## The strain along [0001] under uniaxial stress at which B2SbAs (R3m) reaches a target Debye temperature

This section searches for the strain along [0001] under uniaxial stress that brings the Debye temperature of B2SbAs (R3m) to 551.22 K, within 0.70 K. All runs use PBEsol in Quantum ESPRESSO. For this question, the available settings are -3, -1.5, 0, +1.5 and +3 %, and we cannot compute any values in between.

The first run, at +3 %, gives 539.80 K. I start at one end of the range, and the result falls short. This leaves settings on one side only. With +1.5 %, the value becomes 544.29 K.

A linear estimate from the last two points puts the target at about -0.8 %. The closest setting available is -1.5 %, and it yields 551.27 K. Since the value is within the tolerance, the search ends.

To keep track of the steps, the table below sets out every run in the order in which it happens.

| strain (%) | elastic Debye temperature (K) |
|---|---|
| 3 | 539.80 |
| 1.5 | 544.29 |
| -1.5 | 551.27 |